Which biaxial strain in the (110) plane brings KMgF3 (cubic perovskite) to the target maximum zone-centre phonon frequency without LO shift?

Using SevenNet-l3i5+D3(BJ) in SevenNet 0.13.0, we look for the biaxial strain in the (110) plane at which KMgF3 (cubic perovskite) has a maximum zone-centre phonon frequency without LO shift of 472.3 cm⁻¹, give or take 2.0 cm⁻¹. We can only run the calculation at -1, -0.5, 0, +0.5 and +1 %.

The first run, at −1 %, gives 489.7 cm⁻¹.

A first run at the outermost setting gave a value that was too high. The only way to go from there is toward the other end, so we tried −0.5 % next and got 473.0 cm⁻¹. That is within the tolerance, so the search stops here.